We look for the biaxial strain in the (0001) plane that brings the density of Zn5Hg3S8 (P3m1) to 5.62 g/cm³ (tolerance 0.01 g/cm³), using Stillinger-Weber in LAMMPS. Runs are possible only at 0, +1, +2 and +3 %.

At 0 %, the first result is 5.67 g/cm³. With the value too high, the search turns to +1 %, because stretching a crystal usually lowers its density. The run gives 5.62 g/cm³. The value falls within the tolerance. No further run is needed.